To find the strain along [11-20] under uniaxial stress that gives LuYO3 (P3m1) a uniaxial stress of 0.712 GPa within 0.060 GPa, I ran AM05 calculations in VASP 6.6.1. Runs are possible only at -1, -0.5, +0.5 and +1 %.

I started at -0.5 %, which gives -0.309 GPa.

The value so far is too low. Since more stretching needs more tensile stress, the next run was +0.5 %, which gave 0.325 GPa.

Drawing a straight line through the last two results puts the target near +1.11 %. I ran the nearest setting, +1 %, and got 0.674 GPa.

This meets the target of 0.712 GPa within the tolerance, and the search stops after three runs.

For reference, the full list of runs, oldest first:

| strain (%) | uniaxial stress (GPa) |
|---|---|
| -0.5 | -0.309 |
| 0.5 | 0.325 |
| 1 | 0.674 |